**Which of the crystals that contain lanthanum has the wanted minimum direct gap**

I want to find, among 9 crystals that contain lanthanum, one with a minimum direct gap of 2.749 eV within 0.100 eV. Each candidate is calculated separately with WC in PySCF 2.15.1. I took the crystal structures from earlier relaxations with PBEsol. The mean atomic mass of each candidate is already known and listed below.

```
candidate              mean atomic mass (u)
KLaSn2O6 (P4/mmm)                     51.14
La2ScAlO6 (P4/mmm)                    44.58
LaAlO3 (R-3c)                         42.78
LaNbO4 (Cmmm)                         49.30
LaIn2SbO6 (P-3m1)                     58.63
LaScSi2O7 (C2)                        32.00
La8Te3SO8 (P4/mmm)                    82.71
LaPtSb (half-Heusler)                151.92
LaNiSb (half-Heusler)                106.45
```

Earlier results for crystals that contain lanthanum show that those with a higher mean atomic mass mostly have a smaller minimum direct gap. I use this to choose the next candidate. My first choice is LaAlO3, which gives 3.923 eV. The value is too high, so the next candidate is La8Te3SO8, with a higher mean atomic mass of 82.71 u. It yields 1.917 eV. Linear estimate: a mean atomic mass of about 66.15 u. Among the remaining crystals LaIn2SbO6 is closest, with 58.63 u, and I find 2.235 eV. To bring the value up I need a lower mean atomic mass, so I calculate La2ScAlO6 (44.58 u) and find 2.805 eV. That matches the target of 2.749 eV within the tolerance, so I stop here.